For ZrHfCN (P2/m), the strain along [001] under uniaxial stress is to be found at which the mean nearest-neighbour distance equals 2.2843 Å within 0.0007 Å. To this end, a series of calculations is performed in VASP with PBEsol. Runs were possible at -1.5, -1, -0.5 and 0 % only, and the discussion below is confined to these settings.

Beginning at -1.5 %, the first run returns 2.2730 Å.

At -0.5 %, the calculation gives 2.2839 Å. This setting was selected because the preceding value was too low and because stretching a crystal usually moves its atoms apart. The deviation from the target is within the tolerance. The search is accordingly complete after two runs.